Among 11 crystals that contain gallium, we seek one with an estimated Vickers hardness of 5.58 GPa (within 0.40 GPa). Candidates are calculated singly, with SevenNet-l3i5 in SevenNet 0.13.0, until one meets this.

Each candidate's bulk modulus, known from earlier work of this kind, is given in the table that follows.

| candidate | bulk modulus (GPa) |
|---|---|
| Ga2In2SbP3 (Cm) | 56 |
| Ga4P3N (P-43m) | 86 |
| Al2Ga4P3N3 (P3m1) | 96 |
| AlGa2N3 (I-4m2) | 178 |
| GaIn5N6 (R3) | 132 |
| Al2Ga3InN6 (P31m) | 167 |
| AlGa4InN6 (Cm) | 166 |
| AlGa3In2Sb6 (Cm) | 33 |
| AlGa3In2N6 (P31m) | 156 |
| Ga5AsP4 (Cm) | 69 |
| Ga4In2As3P3 (Cm) | 60 |

The choice is guided by earlier results for crystals that contain gallium, in which those with a higher bulk modulus mostly have a higher estimated Vickers hardness as well. For the first candidate, Ga2In2SbP3, the estimated Vickers hardness comes out at 4.61 GPa. The result is below the target. We therefore move to a higher bulk modulus and take Ga4In2As3P3 (60 GPa), which gives 5.08 GPa. As the result lies below the target, the next choice is Ga5AsP4, with a higher bulk modulus of 69 GPa. It gives 5.61 GPa. That matches the target, 5.58 GPa, and the search ends here.